**Reaching a wanted density in CsF (rock salt) by adjusting the biaxial strain in the (001) plane**

We now ask at which biaxial strain in the (001) plane the density of CsF (rock salt) reaches 4.571 g/cm³, to within 0.008 g/cm³, and we answer this with calculations using PET-MAD-S 1.6 in UPET 0.3.1. The only settings at which we can run the calculation are 0, +0.75, +1.5 and +2.25 %.

Starting at 0 %, we obtain 4.630 g/cm³.

To correct a value that is too high, we use the fact that stretching a crystal usually lowers its density. It points to +0.75 % as the next setting, for which we find 4.575 g/cm³.

The result therefore lies close enough to the target of 4.571 g/cm³, and we stop after two runs.